# Finding the biaxial strain in the (001) plane that gives SiSn3O8 (Immm) a chosen mean nearest-neighbour distance

The task here is to find the biaxial strain in the (001) plane that brings the mean nearest-neighbour distance of SiSn3O8 (Immm) to 1.9318 Å, with a tolerance of 0.0004 Å. The answer comes from calculations with rigid-ion Morse using LAMMPS 22 Jul 2025. Calculations are available only at the following settings: 0, +0.75, +1.5 and +2.25 %.

At 0 %, the first calculation gives 1.9247 Å. The value so far is too low. Since stretching a crystal usually moves its atoms apart, the next setting should lie on the side this indicates, so we try +0.75 %. It gives 1.9281 Å. If we draw a straight line through the last two results, it meets the target near +1.57 %. We run at +1.5 %, the closest setting available, and obtain 1.9319 Å. This is within the tolerance of the target, so the search ends here.